# Finding the share of Ti replaced by V that gives TiN (rock salt) its desired density of states near the Fermi level

The aim here is to find the share of Ti replaced by V at which TiN (rock salt) attains a density of states near the Fermi level of 0.871 states/eV per atom, to within 0.020 states/eV per atom. The answer comes from calculations with PBEsol, run in FLEUR. All structures entered the calculations already relaxed, the relaxation having been done with r2SCAN. Within this study, a crystal can be computed at 0, 25, 50, 75 and 100 % only.

An initial run is made at 75 %, and it gives 0.768 states/eV per atom. Because the value is below the target and its trend is not yet known, the next run is placed at 50 %. It gives 0.668 states/eV per atom. The change was in the wrong direction, and the next calculation is placed on the other side, at 100 %. The result is 0.866 states/eV per atom. The result falls within the tolerance, which concludes the search.